**Searching films that contain caesium for a crystal with a wanted ionisation energy**

This search covers 11 films that contain caesium and targets an ionisation energy of 2.075 eV within 0.200 eV. The ionisation energy is calculated for each candidate in turn, with r2SCAN in VASP.

Earlier calculations give the band gap of each candidate, listed below.

| candidate | crystal structure | film | band gap (eV) |
|---|---|---|---|
| Cs2SiF6(110) | Fm-3m | 9.4 Å | 7.421 |
| Cs2SnI6(111) | Fm-3m | 13.3 Å | 0.718 |
| CsCrS2(11-20) | R-3m | 7.3 Å | 0.539 |
| Cs2O(11-20) | R-3m | 18.6 Å | 1.127 |
| Cs2PtBr6(110) | Fm-3m | 3.8 Å | 2.091 |
| CsNa2Bi(110) | Heusler | 5.7 Å | 0.369 |
| CsAsF6(11-20) | R-3 | 11.1 Å | 6.537 |
| Cs3K2AgSb2(11-20) | R-3m | 9.3 Å | 0.490 |
| Cs2NaInCl6(110) | Fm-3m | 14.8 Å | 3.498 |
| CsAuBr3(100) | I4/mmm | 15.3 Å | 1.165 |
| CsCrCl3(100) | C2/m | 18.6 Å | 0.815 |

For films that contain caesium, earlier results suggest that the ionisation energy is mostly higher where the band gap is larger, and the search follows this trend.

Starting with CsAuBr3(100), we obtain an ionisation energy of 6.411 eV. The result is above the target. Next is CsNa2Bi(110), with a smaller band gap of 0.369 eV, giving 2.053 eV. The search ends here, since this crystal is the one that matches 2.075 eV.